At which strain along [001] under uniaxial stress does the volume per atom of Zr2Hf4NbN7 (C2/m) come to 11.725 Å³, within 0.008 Å³? We answer this with MACE-MPA-0 runs in MACE 0.3.16. The setup allows runs at -1.5, 0, +1.5 and +3 % and at no other settings.

We begin with +1.5 %, which yields 11.840 Å³.

We know that stretching a crystal usually gives it more volume. With the value too high, the next setting is -1.5 %, and it returns 11.724 Å³.

That is within the tolerance. The search takes two runs in total.